Among 12 crystals of three elements, the search looks for one with a volume per atom of 21.4 Å³, within 0.4 Å³. Each candidate is calculated separately with PBE+U in VASP 6.6.1.

Already known for every candidate is the mean atomic mass, listed here:

```
candidate	structure	mean atomic mass (u)
MnAgF4	Pbcn	40
Nb2VO7	Cm	35
MgMn5O8	C2	30
Mn3SiO5	C2/m	30
Sc3MnO6	Cmc2_1	29
RbVO3	Pbcm	37
Gd3Sc8Ru4	Fm-3m	82
Fe3GeO5	Pmn2_1	36
ScFe7O12	Cm	31
LuV3O9	P2_1/m	36
Gd2MgGe2	P4/mbm	97
CoAs2O4	P4_2/mbc	39
```

In crystals of three elements, the volume per atom is mostly larger when the mean atomic mass is higher, as earlier results show. The search uses this trend to pick candidates. For Mn3SiO5, the first candidate, the result is 12.0 Å³. The result lies below the target. Next is Gd3Sc8Ru4, whose mean atomic mass of 82 u is higher, and the calculation gives 21.6 Å³. This crystal meets the target of 21.4 Å³, found after two runs.